## Finding the share of Pd replaced by Rh at which Pd (fcc) reaches a target volume per atom

The aim here is to find the share of Pd replaced by Rh at which the volume per atom of Pd (fcc) equals 14.06 Å³ to within 0.05 Å³. The calculations use PBEsol as implemented in Quantum ESPRESSO 7.5. Calculations are available only at 0, 25, 50, 75 and 100 %.

The first run, at 25 %, gives 14.32 Å³. The value exceeds the target, but one run alone does not reveal the direction to go. A second run at 0 % gives 14.58 Å³.

From a linear estimate through the last two points, the target lies at about 50 %. The next run therefore uses 50 % and gives 14.06 Å³. With this result inside the tolerance, the search is complete.